**Setting the density of CdTe (zinc blende) by adjusting the share of Te replaced by Se**

The task is to find the share of Te replaced by Se at which CdTe (zinc blende) has a density of 5.74 g/cm³, to within 0.01 g/cm³. The density is calculated with PET-OMAD-S in UPET. Calculations can only be carried out at the following settings: 0, 25, 50, 75 and 100 %.

The search begins with a run at 25 %, which gives 5.79 g/cm³. The value lies above the target, but from one run we cannot tell which way to move. A run at 50 % gives 5.76 g/cm³. From a straight line through the two latest points, the target should be near 67 %. At 75 %, the nearest possible setting, we get 5.71 g/cm³. Since 50 % and 75 % are neighbouring settings whose results enclose the target of 5.74 g/cm³, and neither result falls within the tolerance, no available setting meets the target. We report 50 %, which comes closest with 5.76 g/cm³. A straight line between the two results puts the target at about 60 %.

The table below lists every run described above, in the order in which it was made.

```
share replaced (%)  density (g/cm³)
25                             5.79
50                             5.76
75                             5.71
```